For PtSe2 (CdI2 type), we want the strain along [1-100] under uniaxial stress at which its mean nearest-neighbour distance equals 2.5098 Å within 0.0009 Å. Runs with PBE+D3(BJ) in the unnamed code settle this. The settings available for the runs were -2.4, -1.2, 0, +1.2 and +2.4 %, and no others.

At 0 %, the first calculation gives 2.5262 Å. The value so far is too high. Since stretching a crystal usually moves its atoms apart, the next setting should lie on the side that corrects this, so we try -1.2 %, which gives 2.5172 Å.

From the last two runs, a linear estimate gives about -2.2 %. We take the nearest available setting, -2.4 %, and obtain 2.5093 Å. That is close enough to the target of 2.5098 Å, and the search stops after three runs.